We search for the strain along [11-20] under uniaxial stress at which the minimum direct gap of Sc2AlN3 (P-3m1) equals 2.377 eV within 0.005 eV, using HSE06 in the unnamed code. The geometries are those obtained by relaxing each crystal with PBEsol. Runs can only be done at -1, 0, +1 and +2 %. Nothing in between is available.

At 0 %, the first calculation yields 2.461 eV. With the value too high and no trend from one run, the next calculation at -1 % gives 2.374 eV. That is close enough to the target of 2.377 eV, so the search stops here after two runs. Between the runs, interpolation gives about -0.97 % as the point of exactly 2.377 eV.